This search targets a volume per atom of 15.700 Å³ (within 0.020 Å³) for GdN (rock salt), varying the biaxial strain in the (110) plane. All runs use PBE in VASP 6.6.1. Runs can be performed at -1, -0.5, 0, +0.5 and +1 %, but not at any intermediate setting.

The first calculation, at 0 %, yields 15.479 Å³. Because stretching a crystal usually gives it more volume, a value that is too low points toward +0.5 %. That run gives 15.595 Å³. By a linear estimate the target lies near +0.95 %. The nearest setting we can use is +1 %, which gives 15.710 Å³. This lies within the tolerance, which completes the search.

Below is a summary of every run so far, listed in the order they were done.

```
strain (%)  volume per atom (Å³)
0                         15.479
0.5                       15.595
1                         15.710
```